**Pressure as a control on the volume per atom of KTaSO2 (P4/mmm)**

We search for the pressure that brings the volume per atom of KTaSO2 (P4/mmm) to 14.544 Å³ within 0.070 Å³, using PBE in ABINIT 10.8.3. Runs are available at 0, 5, 10, 15 and 20 GPa and at no other setting.

The search begins at 0 GPa, which gives 16.162 Å³.

It is known that pressure lowers the volume per atom. As the present result is too high, the search continues with 10 GPa and finds 15.147 Å³.

The last two runs define a straight line that hits the target at about 15.9 GPa. We calculate at the nearest available setting, 15 GPa, which gives 14.748 Å³.

Still short of the target, we push on in the same direction to 20 GPa, which gives 14.398 Å³.

The search ends without a suitable setting. The target of 14.544 Å³ lies between the results for 15 GPa and 20 GPa, which are neighbours, but neither falls within the tolerance. The closest is 20 GPa, with 14.398 Å³, and a straight line between the two results reaches the target at about 17.9 GPa.